## Biaxial strain in the (010) plane and the mean nearest-neighbour distance of TiWO4 (Cmmm)

We seek the biaxial strain in the (010) plane at which TiWO4 (Cmmm) has a mean nearest-neighbour distance of 1.996 Å, within 0.001 Å. The answer comes from PBEsol calculations in the unnamed code. We can compute results at 0, +1, +2 and +3 %, and at no other setting.

We start at +1 %. The result is 1.980 Å.
The current result is too low. Because stretching a crystal usually moves its atoms apart, the search turned to +2 %, which gave 1.989 Å.
A straight line through the last two runs reaches the target at about +2.8 %. The nearest available setting is +3 %. It gives 1.996 Å.
This meets the target of 1.996 Å within the tolerance. The search ends after three runs.